# Selecting among crystals of space group P3m1 that contain oxygen by minimum direct gap

Which of 14 crystals of space group P3m1 that contain oxygen has a minimum direct gap of 3.92 eV, within 0.10 eV? The minimum direct gap is determined for one candidate at a time with SIESTA using WC.

The mean atomic mass of every candidate is already known and is listed in the following table.

```
candidate  mean atomic mass (u)
LuYBi2O6                  77.78
LaLuO3                    72.38
MgZnO2                    30.42
La2LuYO6                  63.77
LaY2ScO6                  45.77
ScGaO3                    32.54
LaScO3                    46.37
YScO3                     36.37
Mg2ZnCdO4                 36.30
Zn5CdO6                   44.61
LaYO3                     55.16
LaScAl2O6                 33.38
LaLu2ScO6                 62.98
LuScO3                    53.58
```

Earlier results for crystals of space group P3m1 that contain oxygen point to a common trend: where the mean atomic mass is higher, the minimum direct gap is mostly larger as well. This relation guided the choice of candidates. Beginning with Mg2ZnCdO4, one obtains a minimum direct gap of 0.88 eV. Too low a result leads next to LaLuO3, whose mean atomic mass of 72.38 u is higher, and the calculation gives 4.30 eV. Drawing a straight line through the two most recent results places the target at a mean atomic mass of roughly 68.37 u, which leads to La2LuYO6 (63.77 u) and a result of 4.15 eV. A straight line through the last two results puts the target at a mean atomic mass of about 50.57 u. Of the remaining candidates, LuScO3 comes nearest with 53.58 u, and it gives 3.94 eV. The calculation for LuScO3 gives 3.94 eV, which meets the target, so four runs suffice.